Among 12 crystals of three elements, we calculate the band gap of one candidate at a time with HSE06@PBE in GPAW, looking for one within 0.10 eV of 5.95 eV. For the geometry, an earlier relaxation with LDA was used.

The mean atomic mass of every candidate is already known:

| candidate | structure | mean atomic mass (u) |
|---|---|---|
| HfGeO4 | Cmmm | 52.52 |
| Si3SnO8 | P3m1 | 27.58 |
| NaNbO3 | R3c | 32.78 |
| ZrGeO4 | Pmmn | 37.98 |
| HfSn3O8 | C2/m | 55.22 |
| K2BrCl | R-3m | 48.39 |
| CsPbCl3 | Pnma | 89.29 |
| K2SnCl6 | Fm-3m | 45.51 |
| MgPbSe2 | P3m1 | 97.36 |
| MgZnO2 | Fd-3m | 30.42 |
| YH3O3 | P6_3/m | 19.99 |
| Rb3ICl2 | P-6m2 | 75.70 |

Past results for crystals of three elements point the way, since a higher mean atomic mass in these crystals has mostly come with a smaller band gap. K2SnCl6 goes first, and its band gap comes out at 3.62 eV. The result is below the target, so we turn to a crystal with a lower mean atomic mass, namely YH3O3 (19.99 u), which gives 5.90 eV. That settles it: this crystal is the one we were after.